This entry searches 10 crystals of space group P6/mmm for one with a density of states near the Fermi level of 0.560 states/eV per atom, allowing 0.030 states/eV per atom. I calculate candidates in turn with PBE, using VASP.

For each candidate, the table below lists the mean nearest-neighbour distance from earlier calculations.

```json
[
  {"candidate": "MoB2", "mean nearest-neighbour distance (Å)": 1.971},
  {"candidate": "LiC6", "mean nearest-neighbour distance (Å)": 1.571},
  {"candidate": "InC6", "mean nearest-neighbour distance (Å)": 1.767},
  {"candidate": "Zn", "mean nearest-neighbour distance (Å)": 2.627},
  {"candidate": "Ti", "mean nearest-neighbour distance (Å)": 2.702},
  {"candidate": "HfAl2Co3", "mean nearest-neighbour distance (Å)": 2.452},
  {"candidate": "NaHg2", "mean nearest-neighbour distance (Å)": 3.109},
  {"candidate": "LaNi3Pb2", "mean nearest-neighbour distance (Å)": 2.780},
  {"candidate": "CaCu5", "mean nearest-neighbour distance (Å)": 2.584},
  {"candidate": "TiC2", "mean nearest-neighbour distance (Å)": 1.852}
]
```

Earlier results for crystals of space group P6/mmm show that those with a larger mean nearest-neighbour distance mostly have a higher density of states near the Fermi level. This guides the choice of the next candidate.

I start with LiC6, which gives 0.170 states/eV per atom.

That is too low, so the next candidate should have a larger mean nearest-neighbour distance: MoB2, with 1.971 Å. It gives 0.500 states/eV per atom.

The result is below the target. I turn to a crystal with a larger mean nearest-neighbour distance, HfAl2Co3 (2.452 Å), which gives 0.833 states/eV per atom.

Summary after three runs: the search found no crystal. With 0.560 states/eV per atom as the target, the search rule and the results in hand place the wanted mean nearest-neighbour distance between 1.971 Å and 2.452 Å, and no remaining candidate has a value there. The closest result was 0.500 states/eV per atom, for MoB2.